## Adjusting the pressure to set the mean nearest-neighbour distance of InCuO2 (R-3m)

We sought the pressure at which the mean nearest-neighbour distance of InCuO2 (R-3m) reaches 1.906 Å, within 0.001 Å, using PBEsol calculations in Quantum ESPRESSO. Runs can be carried out only at 0, 1.5, 3 and 6 GPa, with no intermediate settings.

The search starts at 0 GPa with a result of 1.912 Å. So far the value is too high. It is known that pressure usually brings the atoms closer together, and the search therefore continues with 1.5 GPa, for which we obtain 1.906 Å. This value is within the tolerance, so the search ends after two runs.